For a set of 8 films with (11-20) faces that contain chlorine, the task is to find one with an ionisation energy of 5.17 eV, within 0.09 eV. Candidates are calculated one by one with PBEsol in VASP 6.6.1. Earlier calculations provide the band gap of each candidate, as listed below.

| candidate | crystal structure | film | band gap (eV) |
|---|---|---|---|
| Ca2SbCl(11-20) | P3m1 | 9.2 Å | 1.29 |
| Ag2BrCl(11-20) | R-3m | 5.9 Å | 0.60 |
| YH2Cl(11-20) | P6/mmm | 7.6 Å | 1.61 |
| Cd2AsCl(11-20) | R3m | 4.4 Å | 1.87 |
| NaAgBrCl(11-20) | R3m | 8.1 Å | 2.34 |
| Ba2PCl(11-20) | R-3m | 6.9 Å | 0.56 |
| MgCdAsCl(11-20) | P3m1 | 6.6 Å | 0.62 |
| Li3AgPCl(11-20) | R3m | 3.5 Å | 1.29 |

The next candidate was chosen using a trend from earlier results for films with (11-20) faces that contain chlorine: a larger band gap mostly goes with a higher ionisation energy. We start with Ca2SbCl(11-20), which gives an ionisation energy of 4.09 eV. Too low, so a crystal with a larger band gap is tried: Cd2AsCl(11-20), at 1.87 eV, which gives 5.59 eV. The last two results give a linear estimate of about 1.71 eV for the band gap. Among the candidates left, YH2Cl(11-20) is closest with 1.61 eV, and its result is 5.11 eV. This crystal is therefore the one the search was looking for.